Which of the crystals that contain magnesium has the wanted formation energy

We seek, among 12 crystals that contain magnesium, one with a formation energy of -2.2045 eV/atom (tolerance 0.0700 eV/atom). Candidates are calculated one by one with r2SCAN+D3(BJ) in VASP. We begin with the volume per atom of each candidate, known from earlier calculations.

| candidate | structure | volume per atom (Å³) |
|---|---|---|
| Mg2SbS2 | P6_3/mmc | 23.9 |
| MgI2 | CdI2 type | 34.2 |
| MgZnSn2O6 | R3 | 11.2 |
| MgSnO2 | P2_1/m | 15.6 |
| MgAl2O4 | spinel | 9.3 |
| Mg3ICl5 | P31m | 24.7 |
| Li2MgHgF6 | P4/mmm | 15.3 |
| Mg4ZnHgAs4 | P3m1 | 20.4 |
| MgSe2 | Pa-3 | 22.0 |
| Mg2AsCl | P3m1 | 22.5 |
| MgSn3O4 | I4mm | 16.8 |
| Mg3AsP | Pmm2 | 22.3 |

Earlier results for crystals that contain magnesium show that those with a larger volume per atom mostly have a higher formation energy. This guides the choice.

Starting with MgSn3O4, the calculated formation energy is -1.6981 eV/atom.

Too high. We therefore take MgZnSn2O6, whose volume per atom is smaller (11.2 Å³), and obtain -2.0948 eV/atom.

From the last two results, a straight line places the target at about 9.7 Å³ in volume per atom. We take MgAl2O4 (9.3 Å³) and obtain -3.3620 eV/atom.

Result: no crystal found. On the evidence so far and the rule behind the search, the volume per atom of the crystal sought is expected to lie between 9.3 Å³ and 11.2 Å³. The remaining candidates all fall outside this range. For reference, the closest value was -2.0948 eV/atom, obtained for MgZnSn2O6.